Calculations with PET-OMAD-S, run in UPET, are used here to find the strain along [0001] under uniaxial stress that brings the mean nearest-neighbour distance of CoNi2IrSi8 (R-3m) to 2.3213 Å within 0.0009 Å. The calculations can only be run at a fixed set of settings: -2, -1, 0, +1 and +2 %.

The search opens at +2 %, with a result of 2.3285 Å.

The result so far is too high, and physics points the way: stretching a crystal usually moves its atoms apart. Moving accordingly to 0 % gives 2.3192 Å.

The target lies between the results at 0 % and +2 %, so the next run is at +1 %, between the two. It gives 2.3235 Å.

Here the search comes up empty. Results for the neighbouring settings 0 % and +1 % enclose the target of 2.3213 Å, but both miss the tolerance. Closest is 0 %, at 2.3192 Å, and a straight line between the two results meets the target near +0.5 %.